## Finding the pressure at which Ni3AgSn2Sb (Cm) reaches a target lattice parameter a

At which pressure does the lattice parameter a of Ni3AgSn2Sb (Cm) reach 11.5534 Å, within 0.0200 Å? This question is answered by calculations with PBEsol in VASP 6.6.1. Each run must use one of the following settings: 0, 4, 8, 12 and 16 GPa.

Starting at 8 GPa, the value comes out as 11.7081 Å. It is known that pressure usually shortens the lattice parameters. With the present value too high, the search therefore continues with 12 GPa, and the result is 11.5930 Å. The last step went in the right direction but not far enough, so the next run is made further on, at 16 GPa. It gives 11.4928 Å. The results for the neighbouring settings 12 GPa and 16 GPa enclose the target of 11.5534 Å, but both miss the tolerance. Of the two, 12 GPa is closer, at 11.5930 Å. A linear fit between them suggests that the target would be met at about 13.6 GPa.